We want the pressure at which ZrO2 (P2_1/c) has a mean nearest-neighbour distance of 2.0836 Å, within 0.0020 Å. To find it, runs are made with PBEsol in VASP. Runs are possible at 0, 3, 6 and 12 GPa and at no other settings.

At 12 GPa, the starting point, the result is 2.0410 Å. The value so far is too low. Since pressure usually brings the atoms closer together, the next setting to try is 6 GPa, which gives 2.0623 Å.

A linear estimate from the last two runs puts the target at roughly 0.0 GPa. We therefore run at 0 GPa, the closest available setting, and obtain 2.0842 Å. This is within the tolerance of the target, and the search is complete.